## Finding a target distance to the site's neighbours for InCuSe2 (R3m) by varying the share of Se replaced by I

Our question is simple to state: what share of Se replaced by I brings the distance to the site's neighbours of InCuSe2 (R3m) to 2.6576 Å, to within 0.0200 Å? Calculations with PBE in VASP 6.6.1 will tell us. Runs are available at 0, 7.14, 12.5 and 25 % and at no other settings.

The first run, at 25 %, gives 3.1188 Å. The value from the first run, made at the end of the range, is too high. The remaining settings all lie on one side, so 7.14 % comes next. It yields 3.0223 Å.

We moved in the right direction, just not far enough. At 0 % we get 2.6704 Å. At 0 % we get 2.6704 Å, which meets the target. The search needed three runs.

Below is the full list of runs from the steps above, kept in the order in which they were made.

| share replaced (%) | mean distance to neighbours (Å) |
|---|---|
| 25 | 3.1188 |
| 7.14 | 3.0223 |
| 0 | 2.6704 |